Out of 9 chlorine-doped crystals, I looked for one with a maximum gap near the Fermi level of 0.635 eV, within 0.020 eV. Each candidate was calculated in turn using rev-vdW-DF2 in Quantum ESPRESSO.

The change in volume per atom of each candidate is already known from earlier calculations and is listed in the table below.

```
candidate    crystal structure                      defect  change in volume (%)
GeSb2Te2Se2                R3m  Cl-doped, cell of 28 atoms                   0.6
Mo2SeS3                   P3m1  Cl-doped, cell of 24 atoms                  -1.2
WMoTe2SeS                 P3m1  Cl-doped, cell of 24 atoms                  -1.2
GeSb2Te3S                  R3m  Cl-doped, cell of 28 atoms                   1.5
BiI                       C2/m  Cl-doped, cell of 24 atoms                  -1.3
BiSBr                     Pnma  Cl-doped, cell of 24 atoms                  -0.7
WMoTe3S                   P3m1  Cl-doped, cell of 24 atoms                   0.6
PbS                     P6_3mc  Cl-doped, cell of 36 atoms                  -0.2
Mo4Se7S                     Pm  Cl-doped, cell of 24 atoms                  -0.9
```

Previous results indicate that, for chlorine-doped crystals, those with a larger change in volume per atom tend to have a smaller maximum gap near the Fermi level. I used this to select the candidates. The search started with Cl-doped Mo4Se7S, giving a maximum gap near the Fermi level of 0.597 eV. The result falls short of the target, so Cl-doped Mo2SeS3 was chosen for its smaller change in volume per atom (-1.2 %). It gives 0.547 eV. This is further from the target than before, despite the change in volume per atom of Cl-doped Mo2SeS3, so the change in volume per atom alone cannot guide the search. I carried on nonetheless. Since the result is too low, I moved to Cl-doped BiI, whose change in volume per atom is smaller at -1.3 %, and this gives 0.644 eV. This is close enough to 0.635 eV to meet the tolerance, so this crystal is the one that was wanted.